## Share of Co replaced by Ir required for a target density of states near the Fermi level in Co2W (cubic Laves)

Calculations with rVV10 in the unnamed code determine the share of Co replaced by Ir at which Co2W (cubic Laves) has a density of states near the Fermi level of 1.37 states/eV per atom, to within 0.02 states/eV per atom. The calculations use structures relaxed earlier with PBEsol. The available settings are limited to 0, 25, 50, 75 and 100 %.

First run, at 75 %: 1.21 states/eV per atom. The result falls short of the target, but one point does not fix the direction. Second run at 50 %: 1.25 states/eV per atom. Not far enough yet. Continuing in the same direction to 25 %: 1.37 states/eV per atom. The target was 1.37 states/eV per atom. This result is within tolerance, and the search stops here.

The table gives every run in chronological order.

```
share replaced (%)  DOS within 0.4 eV of the Fermi level (states/eV per atom)
75                                                                       1.21
50                                                                       1.25
25                                                                       1.37
```